**Locating the biaxial strain in the (001) plane at which Li2AlGaO4 (C222_1) attains a target in-plane stress**

The aim is to find the biaxial strain in the (001) plane at which the in-plane stress of Li2AlGaO4 (C222_1) reaches 3.0 GPa, within 0.3 GPa. This is determined by a series of PBE calculations in VASP 6.6.1. Within this study, a crystal can be evaluated at -2, -1, +1 and +2 % only.

The search begins at +1 %, where the result is 1.5 GPa.

The result up to this point is too low. Given that more stretching needs more tensile stress, the setting +2 % is examined next. It gives 2.9 GPa.

With this result inside the tolerance, the search is complete after two runs.